Matching the minimum direct gap of MgZnTe2 (P-4m2) to a target through the biaxial strain in the (110) plane

Using CP2K 2026.2 and PBE, we sought the biaxial strain in the (110) plane at which the minimum direct gap of MgZnTe2 (P-4m2) comes to 1.236 eV, with a tolerance of 0.009 eV. We can run at 0, +0.8, +1.6 and +2.4 % and at no other setting.

The run at 0 % comes first and gives 1.297 eV. With the first run at an extreme setting and its value too high, the search can only continue to one side. +1.6 % gives 1.170 eV. A linear estimate from the last two runs puts the target at about +0.77 %, so we run the closest setting, +0.8 %, and get 1.233 eV. At +0.8 %, 1.233 eV meets the target of 1.236 eV, after three runs.